The aim is to find the share of Ni replaced by Pt at which the volume per atom of Ni4Si3Ge (Pm) reaches 12.24 Å³, within 0.20 Å³. Calculations with r2SCAN in the unnamed code are used to answer this. Calculations are available only at the settings 0, 25, 50, 75 and 100 %.

The initial run is made at 75 % and gives 14.66 Å³. Since the result is too high and its dependence on the setting is not yet known, a second calculation is made at 100 %, giving 15.42 Å³. Because the last step increased the distance to the target, the direction is reversed, and the run at 50 % gives 13.94 Å³. The value moved toward the target without reaching it. Continuing in the same direction, a run at 0 % gives 12.25 Å³. That result is within the tolerance, and the search is complete after four runs.